# Matching the density of BaMoO4 (I4_1/a) to a target value through the biaxial strain in the (001) plane

The aim is a density of 4.814 g/cm³ for BaMoO4 (I4_1/a), within 0.010 g/cm³. The biaxial strain in the (001) plane required is searched for with HSE06 in VASP. Calculations are available for -3, -1.5, 0, +1.5 and +3 % only.

At +3 %, the first run yields 4.742 g/cm³. The result is too low, and stretching a crystal usually lowers its density. The next setting is therefore +1.5 %, for which 4.814 g/cm³ is obtained. With this, the tolerance is satisfied. In total, two runs were made.